This memo sets out a search for the pressure giving AlGaBN3 (P3m1) a mean nearest-neighbour distance of 1.708 Å within 0.001 Å, using PET-MAD-S 1.6 calculations in UPET 0.3.1. Calculations can only be run at the following settings: 0, 3, 6, 9 and 12 GPa.

We began at 0 GPa, which gives 1.732 Å. It is known that pressure usually brings the atoms closer together. As the present value is too high, the next run uses 3 GPa, which returns 1.726 Å. A straight line through the last two runs suggests 12.0 GPa. The nearest setting that can be used is 12 GPa, giving 1.708 Å. This meets the target of 1.708 Å within tolerance. The search is complete after three runs.